Biaxial strain in the (001) plane needed for a chosen mean nearest-neighbour distance in Cu2HgSiTe4 (I-42m)

For Cu2HgSiTe4 (I-42m), I need the biaxial strain in the (001) plane that brings the mean nearest-neighbour distance to 2.578 Å, within 0.001 Å. The runs use PBEsol in GPAW 26.7.0. The available settings are -3.6, -2.4, -1.2 and 0 %, and nothing in between.

At -2.4 % the result is 2.562 Å. So far the result is too low. I know that stretching a crystal usually moves its atoms apart. That points to -1.2 %, and there I got 2.570 Å. A linear estimate gives about 0.0 %. I take 0 %, the nearest setting, and get 2.578 Å. That is within the tolerance, so I stop here.